Which of these 13 crystals that contain arsenic has a mean nearest-neighbour distance of 2.47 Å, within 0.05 Å? We'll check them one by one, using rVV10 in Quantum ESPRESSO. For each candidate we already know the mean atomic mass. Here it is:

```json
[
  {"candidate": "AlAsO4 (I-4)", "mean atomic mass (u)": 28},
  {"candidate": "AlGa2As3 (P3m1)", "mean atomic mass (u)": 65},
  {"candidate": "BAs (P6_3/mmc)", "mean atomic mass (u)": 43},
  {"candidate": "Sn2AsBr (Amm2)", "mean atomic mass (u)": 98},
  {"candidate": "MgSiAs2 (I-42d)", "mean atomic mass (u)": 51},
  {"candidate": "NbAs (I4_1md)", "mean atomic mass (u)": 84},
  {"candidate": "B3As (Cm)", "mean atomic mass (u)": 27},
  {"candidate": "MoAsBr (P-6m2)", "mean atomic mass (u)": 84},
  {"candidate": "Sb3As (Cm)", "mean atomic mass (u)": 110},
  {"candidate": "B2AsN (P-4m2)", "mean atomic mass (u)": 28},
  {"candidate": "Bi3As (Cm)", "mean atomic mass (u)": 175},
  {"candidate": "AlBAs2 (P-3m1)", "mean atomic mass (u)": 47},
  {"candidate": "PbAs2Te2Se2 (R-3m)", "mean atomic mass (u)": 110}
]
```

Earlier results for crystals that contain arsenic show a pattern. Those with a higher mean atomic mass mostly have a larger mean nearest-neighbour distance. We use that to pick the next candidate.

We start with NbAs. Its mean nearest-neighbour distance comes out at 2.66 Å.

Too high. So next we want a lower mean atomic mass. That's AlGa2As3, at 65 u. It gives 2.50 Å.

This crystal fits. The search ends here.